**Screening crystals that contain boron for a target volume per atom**

We searched among 13 crystals that contain boron for one with a volume per atom of 9.63 Å³, within 0.50 Å³, calculating the volume per atom with SevenNet-0 in SevenNet for one candidate at a time.

Each candidate's mean atomic mass was known beforehand and is given in the table below.

```
candidate,mean atomic mass (u)
ZrHfCu6B (P4mm),73.53
GaIn2BP4 (Pm),54.26
Al4GaBN6 (P3m1),22.71
FeCoB2 (Pmc2_1),34.10
AlBSbAs (Pm),58.62
GaB4N5 (R3m),18.30
Al4B4Sb2As5P (P1),50.02
In3BAs4 (P-43m),81.87
MgB2 (P6/mmm),15.31
HfCoB (P-62m),82.74
CoNiB (Fmmm),42.81
MnCoB2 (Pmc2_1),33.87
Sc2InBN4 (Cm),33.95
```

Earlier results for crystals that contain boron link a higher mean atomic mass to a larger volume per atom in most cases, and this tendency served as a guide in choosing among them.

The first candidate, Sc2InBN4, gives a volume per atom of 14.45 Å³. The value exceeds the target, and we therefore selected GaB4N5, whose mean atomic mass of 18.30 u is lower. Its calculation gives 6.95 Å³. Going by a linear estimate through the last two results, the target lies at a mean atomic mass near 23.89 u. Among the remaining crystals, Al4GaBN6 is closest with 22.71 u, and it gives 10.04 Å³. This candidate is accordingly the crystal in question, which brought the search to an end.